# Search over biaxial strain in the (001) plane for a chosen strain normal to the plane in In4SbAs2P (Pm)

Aim: find the biaxial strain in the (001) plane at which In4SbAs2P (Pm) has a strain normal to the plane of −1.04 %, within 0.10 %. Calculations with MACE-MPA-0 in MACE. The calculations can be done at -1.5, -0.75, +0.75 and +1.5 % and at no other settings.

First run at +0.75 %: −0.54 %. So far the value is too high. The next run uses +1.5 %, chosen because a crystal that is stretched in a plane usually gets thinner across it. It gives −1.05 %. That meets the target −1.04 % within tolerance. Search stopped after two runs. The interpolated setting for exactly −1.04 % is about +1.485 %.